In this exercise we ask at which number of layers the ionisation energy of WS2 (P6_3/mmc) reaches 5.30 eV, within 0.03 eV. We answer it with HSE06@PBE calculations in GPAW. Keep in mind that the geometries come from an earlier relaxation with r2SCAN+rVV10. The available settings are limited to 1, 2, 3 and 5 layers.

We start at 1 layer. The result is 5.89 eV. We began at one end of the range and got a value above the target. The search can only continue in one direction now. Trying 2 layers gives 5.54 eV. The last step went the right way but not far enough, so we go further to 3 layers. This gives 5.41 eV. We moved in the right direction, just not far enough. The next run, at 5 layers, gives 5.31 eV. This meets the target of 5.30 eV within the tolerance, which took four runs in all.